For NaMo3Se3 (P6_3/m), the thickness of a film with (0001) faces is to be found at which the mean nearest-neighbour distance equals 2.6191 Å within 0.0010 Å. Runs are made with PBEsol in GPAW. Only the settings 4.5, 6.7, 8.9 and 11.2 Å can be used for runs.

A first calculation is made at 4.5 Å, with the result 2.6060 Å. The first run was made at an extreme of the available settings, and the value obtained was too low. Only the settings on one side therefore remain, and 6.7 Å is taken next. It gives 2.6073 Å. The direction is correct, but a larger step is needed. At 11.2 Å, a value of 2.6353 Å is found. Since the target falls between the values obtained at 6.7 Å and 11.2 Å, a run is made at 8.9 Å, between them, giving 2.6191 Å. The result agrees with the target, 2.6191 Å, to within the tolerance. The search is therefore stopped.